We determine, with PBEsol in GPAW 26.7.0, the biaxial strain in the (110) plane at which AlP (zinc blende) attains a mean nearest-neighbour distance of 2.348 Å to within 0.002 Å. Calculations are available only at -1.6, -0.8, 0, +0.8 and +1.6 %.

We begin at 0 % and obtain 2.371 Å. Because stretching a crystal usually moves its atoms apart, a value that is too high points to -0.8 %. It gives 2.359 Å. A straight line through the last two runs reaches the target at about -1.53 %. The nearest available setting, -1.6 %, gives 2.348 Å. This meets the target of 2.348 Å within tolerance, ending the search after three runs.